The search looked for a minimum direct gap of 1.436 eV, within 0.030 eV, among 15 crystals that contain zirconium. Each candidate was calculated in turn in VASP 6.6.1 at the r2SCAN+rVV10 level. The calculations used structures previously relaxed with r2SCAN+D3(BJ). The candidates are listed below with their known mean atomic mass.

| candidate | mean atomic mass (u) |
|---|---|
| Zr2HfSe3S3 (P3m1) | 77.11 |
| ZrSn3S8 (P2/m) | 58.65 |
| ZrSe2 (P2_1/c) | 83.06 |
| ZrHf2TiS8 (P2/m) | 62.71 |
| ZrPtSe2S2 (Pm) | 84.73 |
| ZrHf3Se8 (C2/m) | 104.87 |
| ZrSeS (P2/m) | 67.42 |
| ZrSe2 (CdI2 type) | 83.06 |
| ZrSeS (R3m) | 67.42 |
| Zr3Se2S4 (P-1) | 62.21 |
| Zr2Sn2SeS7 (P3m1) | 60.27 |
| ZrSe2 (Pca2_1) | 83.06 |
| ZrMo2O8 (P-3m1) | 37.37 |
| ZrSnS4 (P2/m) | 56.36 |
| ZrHfSe4 (C2/m) | 97.60 |

The search was guided by a trend seen earlier for crystals that contain zirconium: where the mean atomic mass was higher, the minimum direct gap was mostly smaller. The first candidate was ZrSeS (R3m), whose minimum direct gap came out as 1.156 eV. The value lay below the target, so Zr2Sn2SeS7, with a lower mean atomic mass (60.27 u), followed. It gave 1.521 eV. A straight line through the last two results put the target at a mean atomic mass of about 61.94 u. Of the remaining candidates, Zr3Se2S4 came nearest, at 62.21 u, and it gave 1.449 eV. The crystal therefore met the requirement, and the search stopped here.